This section seeks, among 14 crystals of space group R3m that contain sulfur, a crystal whose mean nearest-neighbour distance equals 2.2519 Å to within 0.0200 Å, with each candidate calculated in turn using SevenNet-0+D3(BJ) as implemented in SevenNet 0.13.0.

The mean atomic mass of each candidate is already known and is listed in the table below.

| candidate | mean atomic mass (u) |
|---|---|
| Zn7Se3S4 | 58.77 |
| Bi2Sb2Te3S3 | 114.05 |
| MoSeS | 68.99 |
| GaInS2 | 62.17 |
| Ga2SeS | 62.62 |
| Zn3BeS4 | 41.67 |
| Zn5Pb2Te6S | 109.93 |
| Ga4TeSeS2 | 68.70 |
| WS2 | 82.65 |
| MoS2 | 53.36 |
| In4TeSeS2 | 91.25 |
| Al2SeS | 41.25 |
| ZnS | 48.72 |
| Sb2Te2S | 106.16 |

The choice of candidates is guided by earlier results for crystals of space group R3m that contain sulfur, in which the mean nearest-neighbour distance is mostly larger where the mean atomic mass is higher.

For the first candidate, Ga2SeS, the result is 2.4050 Å.

The result lies above the target, so the next candidate should have a lower mean atomic mass. This is Zn3BeS4, whose mean atomic mass is 41.67 u, and it yields 2.2402 Å.

With this result, the crystal in question is identified as the one that was sought, after two runs in total.